The task is to find, among 8 sheets that contain selenium, a crystal with an ionisation energy of 5.925 eV, to within 0.020 eV. Each candidate is calculated separately with HSE06 in the unnamed plane-wave code. The crystal structures were relaxed with PBE before these calculations. Known values of the band gap from earlier calculations are given for all candidates in the table below.

```
candidate    band gap (eV)
Zr2TiSe6             0.859
SnSeS                1.550
GeSeS                0.639
Hf4PtTeSeS8          0.725
Hf4PtSe2S8           1.720
ZrSeS                1.264
PtSe2                1.960
ZrSe2                1.183
```

Among sheets that contain selenium, a larger band gap has mostly gone with a higher ionisation energy in earlier results. The search uses this to choose candidates.

For ZrSe2, the first candidate, the calculation gives 6.169 eV.

Since the value is above the target, the next choice is Zr2TiSe6, whose band gap is smaller at 0.859 eV. The result is 5.919 eV.

This is the crystal the search was looking for.